This section follows a search for the pressure that gives Ta2NbVO10 (Pm) a lattice parameter c of 12.8448 Å, within 0.0040 Å, the lattice parameter c being calculated with MACE-MPA-0 in MACE. Only the settings 0, 1.5, 3 and 4.5 GPa are open to calculation, which means that the value in question has to be located within this fixed set.

We begin at 0 GPa, where the calculation gives 12.9151 Å.

It is known that pressure usually shortens the lattice parameters. With the current value too high, this fixes the side on which the search must continue, and the run with 1.5 GPa returned 12.8925 Å.

On a linear estimate based on the last two runs the target lies at roughly 4.7 GPa. Of the settings available, 4.5 GPa comes closest, and there the result is 12.8439 Å.

The result falls within the tolerance of the target, and the search is complete after three runs.